### Finding the strain along [110] under uniaxial stress that gives TiAl (P4/mmm) a desired product of resistivity and mean free path

This section seeks the strain along [110] under uniaxial stress at which TiAl (P4/mmm) attains a product of resistivity and mean free path of 8.51 ×10⁻¹⁶ Ω m², to within 0.01 ×10⁻¹⁶ Ω m², using PBEsol as implemented in VASP. Calculations are available only at -1, 0, +1 and +2 %, so the answer can be given only in terms of these settings.

At +2 %, the initial run produces 8.68 ×10⁻¹⁶ Ω m². The opening run used a setting at the limit of the range, and its value turned out to be too high. This left only one side of the range open, so the search moved on to +1 %, where the value was 8.65 ×10⁻¹⁶ Ω m². The direction was right but the step was too small, so the search moves on to 0 %, where the result is 8.62 ×10⁻¹⁶ Ω m². Since the step moved towards the target but did not reach it, the next run goes further in the same direction, to −1 %, and returns 8.51 ×10⁻¹⁶ Ω m². This lies within the tolerance of the target, and the search therefore ends here.